## Finding a crystal with a given change in volume per atom among point defects in crystals that contain arsenic

Among 15 point defects in crystals that contain arsenic, we looked for one with a change in volume per atom of 0.5 %, allowing 0.1 %, and evaluated the candidates one by one with PET-MAD-S 1.6+D3(BJ) in UPET 0.3.1.

From earlier calculations, the candidates have the following values of distance to the site's neighbours.

```json
[
  {"candidate": "ZnGeAs2", "crystal structure": "I-42d", "defect": "12.5% Cu", "mean distance to neighbours (Å)": 2.35},
  {"candidate": "Al3Ga2SbAs4", "crystal structure": "R3m", "defect": "Zn-doped, cell of 30 atoms", "mean distance to neighbours (Å)": 2.50},
  {"candidate": "Ga7InAs8", "crystal structure": "Cm", "defect": "Se-doped, cell of 32 atoms", "mean distance to neighbours (Å)": 2.60},
  {"candidate": "AlInAs2", "crystal structure": "P-4m2", "defect": "Ge-doped, cell of 32 atoms", "mean distance to neighbours (Å)": 2.47},
  {"candidate": "Al3In2As5", "crystal structure": "R3m", "defect": "11.1% Ge", "mean distance to neighbours (Å)": 2.49},
  {"candidate": "Ga3InAs4", "crystal structure": "P3m1", "defect": "P-doped, cell of 48 atoms", "mean distance to neighbours (Å)": 2.40},
  {"candidate": "MgGeAs2", "crystal structure": "I-42d", "defect": "Ga-doped, cell of 32 atoms", "mean distance to neighbours (Å)": 2.44},
  {"candidate": "In6As5P", "crystal structure": "C222", "defect": "Te-doped, cell of 24 atoms", "mean distance to neighbours (Å)": 2.87},
  {"candidate": "Al4Ga3As5P2", "crystal structure": "Cm", "defect": "12.5% Sn", "mean distance to neighbours (Å)": 2.58},
  {"candidate": "Al5As3P2", "crystal structure": "R3m", "defect": "Te-doped, cell of 30 atoms", "mean distance to neighbours (Å)": 2.66},
  {"candidate": "GaInBiAs", "crystal structure": "R3m", "defect": "Pb-doped, cell of 28 atoms", "mean distance to neighbours (Å)": 2.84},
  {"candidate": "Ga5SbAs4", "crystal structure": "R3m", "defect": "Pb-doped, cell of 30 atoms", "mean distance to neighbours (Å)": 2.69},
  {"candidate": "AlGa5AsP5", "crystal structure": "Pm", "defect": "20% Pb", "mean distance to neighbours (Å)": 2.63},
  {"candidate": "Al4Ga4SbAs7", "crystal structure": "Pm", "defect": "Zn-doped, cell of 32 atoms", "mean distance to neighbours (Å)": 2.44},
  {"candidate": "AlIn5As6", "crystal structure": "Cm", "defect": "4.17% Sn", "mean distance to neighbours (Å)": 2.70}
]
```

In earlier results for point defects in crystals that contain arsenic, the change in volume per atom was mostly larger where the distance to the site's neighbours was larger. The search uses this as a guide.

For Al4Ga3As5P2 with 12.5% Sn, the first candidate, the change in volume per atom is 1.8 %.

The result exceeds the target, so the next choice was Ge-doped AlInAs2, with its smaller distance to the site's neighbours of 2.47 Å. It gives 0.3 %.

The last two results, taken on a straight line, call for a distance to the site's neighbours near 2.48 Å, and the best match remaining, Al3In2As5 with 11.1% Ge with 2.49 Å, gives 0.5 %.

With this the target of 0.5 % is met within the tolerance, and this crystal is the answer.